Among 9 crystals of space group P6_3mc, we search for one with a formation energy of −1.71 eV/atom within 0.07 eV/atom, calculating each candidate separately with HSE06 in VASP.

The table below lists the mean nearest-neighbour distance of every candidate, taken from earlier calculations.

| candidate | mean nearest-neighbour distance (Å) |
|---|---|
| CaGaAsO | 2.1288 |
| Ga4SbAs3 | 2.4841 |
| Ga4SbP3 | 2.4040 |
| TiSiO4 | 1.6458 |
| CaInAsO | 2.2915 |
| MgS | 2.4485 |
| ZnS | 2.3478 |
| CaAlAsO | 2.0772 |
| SnSiO4 | 1.6551 |

Earlier results for crystals of space group P6_3mc show that those with a larger mean nearest-neighbour distance mostly have a higher formation energy. This was used to guide the choice of the next candidate.

ZnS is calculated first, with a result of −0.94 eV/atom. Because this is too high, we move to a smaller mean nearest-neighbour distance and calculate CaAlAsO, whose mean nearest-neighbour distance is 2.0772 Å. This gives −1.99 eV/atom. A straight line through the last two results suggests a mean nearest-neighbour distance near 2.1494 Å. Of those remaining, CaGaAsO (2.1288 Å) is closest, and it gives −1.72 eV/atom. The result matches the target of −1.71 eV/atom within the tolerance, so this crystal is the one sought.